# Target strain normal to the plane of Ca2FeClO3 (P4/nmm): scan over biaxial strain in the (001) plane

We searched for the biaxial strain in the (001) plane that brought the strain normal to the plane of Ca2FeClO3 (P4/nmm) to 1.26 %, within 0.20 %, using PBEsol calculations in VASP 6.6.1. Runs could be carried out only at -2, -1, +1 and +2 %.

The search began with a run at −2 % and a result of 2.81 %. The value at that point was too high. Since a crystal that is stretched in a plane usually gets thinner across it, the next run used −1 %, which gave 1.36 %. This was within the tolerance, and the search ended there.